Biaxial strain in the (100) plane and the volume per atom of Al5GaSb2As4 (P1)

Problem: determine the biaxial strain in the (100) plane that gives Al5GaSb2As4 (P1) a volume per atom of 25.59 Å³ ± 0.03 Å³. Method: CHGNet 0.3.0, as run in the chgnet package. The admissible settings are -2, -1, 0, +1 and +2 %, and no values between them are computed.

Starting at -2 %, the calculation gives 25.13 Å³.
The current value is too low, and stretching a crystal usually gives it more volume. Accordingly, 0 % is chosen next. It gives 25.44 Å³.
A straight line through the last two points puts the target near +1.0 %. We run at +1 %, the nearest available setting, and obtain 25.57 Å³.
This is within the tolerance, so the search ends.